We determine, through calculations with PBE in GPAW, the strain along [100] under uniaxial stress at which the maximum atomic spin moment of Mn2CuIr (Pmmm) equals 2.92 μB within 0.01 μB. Because the runs could be performed only at -2.4, -1.2, 0, +1.2 and +2.4 %, the search for the wanted value is restricted to these settings.

At −1.2 %, the initial run gives 2.96 μB. The value is too high. Because one run cannot indicate the direction, a second one at +1.2 % is needed, and it gives 3.03 μB. The straight line through the two latest points crosses the target at about −2.6 %, and the nearest available setting, −2.4 %, yields 2.92 μB. This lies within the tolerance, so the search ends here.

Taken together, the runs form the sequence shown in the table below, from first to last.

\begin{tabular}{lr}
\hline
strain (\%) & max. spin moment of an atom (μB) \\
\hline
-1.2 & 2.96 \\
1.2 & 3.03 \\
-2.4 & 2.92 \\
\hline
\end{tabular}